Among 13 crystals that contain oxygen, we looked for a crystal whose effective hole mass came to 2.636 mₑ, to within 0.100 mₑ, running PBEsol in Quantum ESPRESSO for one candidate at a time. Before any of this, the crystal structures had been relaxed with r2SCAN.

Here is the band gap for each candidate, as known from earlier calculations.

\begin{tabular}{lrr}
\hline
candidate & structure & band gap (eV) \\
\hline
BaTiSO2 & P4/mmm & 0.55 \\
CaCO3 & R-3c & 5.03 \\
SrHfO3 & I4/mcm & 4.13 \\
Sr2CaMgC4O12 & Pm & 4.50 \\
CaTiSO2 & P4/mmm & 0.84 \\
ZrO2 & C2/m & 4.37 \\
ZrHfSiGeO8 & P2 & 4.16 \\
Zr2SiGeO8 & I-4 & 4.05 \\
SrMgC2O6 & Pmc2\_1 & 4.30 \\
Nb2Pb4O9 & P-3m1 & 2.30 \\
MgSiSnO5 & Amm2 & 2.43 \\
SrCaC2O6 & Pmc2\_1 & 4.79 \\
Al3InO6 & Pm & 1.73 \\
\hline
\end{tabular}

The choice was guided by earlier results for crystals that contain oxygen, where those with a larger band gap mostly also had a larger effective hole mass.

First up was CaTiSO2. Its effective hole mass was 1.426 mₑ. It was too low, so we went for a crystal with a larger band gap. That was MgSiSnO5, at 2.43 eV, and it came out at 2.673 mₑ. That matched 2.636 mₑ, which made this the crystal we had been after.